The aim was to find which of 13 crystals that contain oxygen has a minimum direct gap of 2.421 eV to within 0.200 eV. Candidates were calculated one after another with SIESTA 5.4.2 at the PBE+SOC level. The structures used here were obtained from a preceding relaxation with PBEsol.

For each candidate, the mean atomic mass is already known and is given in the table below.

```
candidate,structure,mean atomic mass (u)
Rb2O,antifluorite,62.31
InAgO2,R-3m,63.67
Si2GeO6,C2,24.98
RbAlO2,Fd-3m,36.11
AlTlO2,Fd-3m,65.84
InCuO2,R-3m,52.59
Bi2SO2,I4/mmm,96.40
Na2O,antifluorite,20.66
TiSi2O6,C2,22.23
NaInO2,R-3m,42.45
Zr2SiGeO8,P3,34.26
Zn2SiSnO6,R3,37.35
KAlO2,Fd-3m,24.52
```

For crystals that contain oxygen, earlier results indicate that the minimum direct gap is mostly smaller when the mean atomic mass is higher. This relation was applied in selecting the candidates.

Initially, TiSi2O6 was calculated, and its minimum direct gap was found to be 4.324 eV.

The result lay above the target. Accordingly, a candidate with a higher mean atomic mass was selected, namely InCuO2 (52.59 u), which gave 0.720 eV.

According to a linear estimate, the target corresponded to a mean atomic mass of about 38.26 u. The next candidate was Zn2SiSnO6 (37.35 u), which gave 2.591 eV.

Agreement within the tolerance was thereby obtained, and the search among the crystals was ended after three runs.